For BaCd2SeC (P3m1), the biaxial strain in the (0001) plane is sought at which the volume per atom equals 23.1 Å³ within a tolerance of 0.1 Å³. The calculations use PET-MAD-S 1.6+D3(BJ) in UPET 0.3.1. At settings other than -1, 0, +1 and +2 %, no runs could be done.

The calculation at 0 % serves as a starting point and gives 23.4 Å³. It is known that stretching a crystal usually gives it more volume. With the current value too high, the search therefore moves to −1 %, where the result is 23.1 Å³. This result is close enough to the target of 23.1 Å³, so the search stops here, after two runs in total.